Target bulk modulus across crystals of three elements

The aim is to find, among 13 crystals of three elements, one with a bulk modulus of 194.6 GPa, within 8.0 GPa. Candidates are calculated one by one with PET-OMAD-S in UPET.

Earlier calculations provide these mean nearest-neighbour distances for the candidates:

```
candidate  structure  mean nearest-neighbour distance (Å)
Re2SiGe         P2_1                                 2.43
Ru3OsSi4       Im-3m                                 2.53
Hf2SiGe3          C2                                 2.69
BeSnP2         I-42d                                 2.26
NaLiTe        P4/nmm                                 2.90
AlGa7Sb8        P3m1                                 2.64
TiNbSi2         Cmmm                                 2.56
MgZn5Te6        Pmm2                                 2.64
Rb3KF4         Pm-3m                                 2.78
GaInSe2       Pmn2_1                                 2.55
AlInO3      P6_3/mmc                                 1.94
BaMg2P2        P-3m1                                 2.75
Nb6IrSn         Pm-3                                 2.62
```

In earlier results for crystals of three elements, those with a larger mean nearest-neighbour distance mostly have a lower bulk modulus. The choice of candidate follows this trend. The first run, on Rb3KF4, yields 29.9 GPa. A smaller mean nearest-neighbour distance should raise the result, so BeSnP2 (2.26 Å) follows and gives 75.9 GPa. The value falls short of the target, which points to a smaller mean nearest-neighbour distance. AlInO3, with 1.94 Å, gives 192.0 GPa. With this result, the crystal sought is found after three runs.